Finding the biaxial strain in the (001) plane that gives Cu3SbS4 (I-42m) a target mean nearest-neighbour distance

For Cu3SbS4 (I-42m) we ask which biaxial strain in the (001) plane gives a mean nearest-neighbour distance of 2.282 Å within 0.001 Å. The answer comes from a series of PET-OMAD-S calculations carried out in UPET 0.3.1. The available settings are -1, 0, +1 and +2 %, and no others can be used for a run.

We begin with 0 %, which gives 2.286 Å.

At this point the value is too high. Recall that stretching a crystal usually moves its atoms apart. Following this, we move to -1 %, which gives 2.282 Å.

This matches the target of 2.282 Å within the tolerance, so the search stops after two runs.